This page records a search for the share of Sb replaced by P at which the lattice parameter a of Al5In2Sb6As (Cm) comes to 19.15 Å, with a tolerance of 0.09 Å. All runs use PET-MAD-S 1.6 in UPET 0.3.1. Only the settings 0, 33.3, 50, 83.3 and 100 % are available for runs.

Starting at 50 %, the result is 18.30 Å.

That is too low, and a single run does not show which way to go, so a second run is made at 83.3 %. It gives 17.63 Å.

A linear estimate from the last two runs gives about 8 %. The nearest setting we can use is 0 %, and it yields 19.15 Å.

The result lies within the tolerance, which ends the search after three runs.